Adjusting the transverse strain of VSi (Amm2) by varying the strain along [001] under uniaxial stress

At which strain along [001] under uniaxial stress does the transverse strain of VSi (Amm2) reach 0.147 %, within 0.030 %? This is answered by calculations with PBE in VASP 6.6.1. The possible settings for a run are limited to -1, -0.5, +0.5 and +1 %, so the answer has to be found among these values.

The first run, at +1 %, gives −0.350 %. Because a crystal that is stretched in one direction usually shrinks across it, a result that is too low tells us which side to search next. The protocol takes +0.5 % and obtains −0.178 %. A straight line through the last two runs reaches the target at about −0.44 %. The nearest available setting is −0.5 %, which gives 0.142 %. The deviation from the target is now within the tolerance. The search therefore ends after three runs.